Which pressure gives CaMgCuO3 (Imm2) a density of 4.638 g/cm³? A deviation of up to 0.020 g/cm³ is accepted. The density is calculated with PBEsol in Quantum ESPRESSO 7.5. Calculations can be done for 0, 4, 8 and 12 GPa and for no other setting.

We start at 0 GPa and get 4.384 g/cm³.

The value so far is too low. Since pressure raises the density, the next setting is 4 GPa. It gives 4.518 g/cm³.

A straight line through the last two results points to 7.6 GPa. The nearest setting we can use is 8 GPa. It gives 4.641 g/cm³.

The target is 4.638 g/cm³, and this result lies within the tolerance. We stop here.